### Searching crystals of space group R-3m for a chosen Debye temperature

The task is to find a crystal with a Debye temperature of 473.74 K, within 20.00 K. There are 11 crystals of space group R-3m to choose from. We calculate them one by one with LDA in the unnamed plane-wave code. We already have the volume per atom for all candidates from earlier calculations. They are listed below.

| candidate | volume per atom (Å³) |
|---|---|
| Sc3In2N5 | 11.4 |
| Ge2SeS3 | 19.3 |
| LaCo2Ge | 16.8 |
| Tl4C3 | 18.3 |
| Cu2BrCl | 16.2 |
| Y2ScInN4 | 12.7 |
| Na2BrCl | 22.3 |
| Ag2BrCl | 20.5 |
| LiCoO2 | 7.6 |
| Sc4C3 | 15.2 |
| Sn2SeS3 | 23.2 |

We choose the next candidate with a rule from earlier results. For crystals of space group R-3m, the Debye temperature is mostly lower when the volume per atom is larger.

We start with Sc3In2N5. The result is 654.95 K. Too high. We need a larger volume per atom, so we take Cu2BrCl (16.2 Å³). It gives 209.56 K. A linear estimate through the two most recent results gives a volume per atom of about 13.4 Å³. Of the candidates still available, Y2ScInN4 lies nearest at 12.7 Å³, and its result is 598.24 K. Linear estimate puts the volume per atom at about 13.8 Å³, so Sc4C3 (15.2 Å³) is next. It gives 476.11 K. Sc4C3 meets the target with 476.11 K. The search took four runs.